# Crystals of 5 elements screened for a target volume per atom

One candidate at a time, r2SCAN calculations in the unnamed code are used to find which of 8 crystals of 5 elements reaches a volume per atom of 35.204 Å³, to within 0.700 Å³.

Candidates and their mean atomic masses, known in advance:

| candidate | structure | mean atomic mass (u) |
|---|---|---|
| BaSrTiSnO6 | F-43m | 49 |
| GaAg2BSe3S | P1 | 71 |
| BaSrCa2Sb2O | Imm2 | 81 |
| BaSrHfTiO6 | Pmm2 | 55 |
| Ba2SrCaTi4O12 | I4/mmm | 39 |
| Sr2CaGa3Sn3H3 | R3 | 65 |
| CsKAgSbCl6 | F-43m | 61 |
| In2Ag2IBr2Cl | P4mm | 96 |

The selection was guided by earlier results for crystals of 5 elements, according to which those with a higher mean atomic mass mostly have a larger volume per atom.

The search begins with BaSrHfTiO6, which gives 13.419 Å³. Too low. Next is In2Ag2IBr2Cl, whose mean atomic mass is higher (96 u). Result: 35.307 Å³. This result meets the target of 35.204 Å³, so the crystal sought has been found, after two runs.